## Hunting through crystals that contain indium for a target transverse speed of sound

My aim was a crystal with a transverse speed of sound of 3.1 km/s, within 0.1 km/s, chosen from 11 crystals that contain indium. I calculated each candidate's transverse speed of sound in turn with PBEsol in VASP.

For every candidate, the mean atomic mass is already known:

```
candidate,structure,mean atomic mass (u)
Al2InN3,I-4m2,35
ScIn3N4,Pm-3m,56
TmInAg2,Heusler,125
GaIn4Sb2P3,R3m,87
In4N3Cl3,Cm,61
GaIn3Sb4,Pmm2,113
In4Sb3N,P-4m2,105
AlGa2In3P6,C222,58
InBP2,P3m1,47
In2BSb2As,I-4m2,93
In3SbN2,I-4m2,82
```

Earlier results offer a useful hint for crystals that contain indium. Those with a higher mean atomic mass mostly have a lower transverse speed of sound, so I chose with that in mind.

First up is ScIn3N4, with a transverse speed of sound of 3.8 km/s. That is too high, so next comes a crystal with a higher mean atomic mass: In3SbN2, with 82 u. It gives 1.0 km/s. A linear estimate points to a mean atomic mass of roughly 62 u. Among the remaining crystals, In4N3Cl3 is closest at 61 u, and its result is 1.6 km/s. Falling short of the target, I turned to a crystal with a lower mean atomic mass, AlGa2In3P6 at 58 u. It gives 3.1 km/s. At 3.1 km/s, AlGa2In3P6 hits the target. I needed four runs to get there.